For InBP2 (R3m), the density depends on the biaxial strain in the (10-10) plane. This search finds the biaxial strain in the (10-10) plane that gives a density of 4.13 g/cm³, within 0.01 g/cm³. The calculations are done with PBE in VASP. The available settings are limited to -3, -1.5, 0, +1.5 and +3 %.

The starting setting is 0 %. The calculated value there is 4.21 g/cm³. The current value is too high. It is known that stretching a crystal usually lowers its density. The search therefore moves to +3 %, which gives 4.05 g/cm³. Fitting a straight line to the last two runs gives an estimate of +1.5 %. The run is made at +1.5 %, the nearest available setting. The result is 4.13 g/cm³. The target of 4.13 g/cm³ is reached within the tolerance. The search stops after three runs.